Among 11 crystals of space group P4/nmm that contain fluorine, one with a refractive index of 1.712 (tolerance 0.030) is sought. Each candidate is calculated separately, PBEsol in VASP. Earlier calculations give the band gap of each candidate:

```
candidate,band gap (eV)
CaBrF,5.1
BaBrF,4.7
SrBrF,5.0
SrClF,5.7
CaClF,5.5
PbBrF,2.5
BaCuSeF,1.3
BaClF,5.2
CaAgTeF,1.3
SrCdF4,3.7
BaLiTeF,2.6
```

In earlier results for crystals of space group P4/nmm that contain fluorine, band gap and refractive index mostly move in opposite directions: a larger band gap goes with a lower refractive index. The next candidate is chosen on that basis.

First candidate: SrBrF, refractive index 1.825. Above target. Next is CaClF, with a larger band gap of 5.5 eV: 1.775. Too high. SrClF, whose band gap is 5.7 eV, is larger in band gap and gives 1.730. This crystal is the one that was looked for, and the search ends.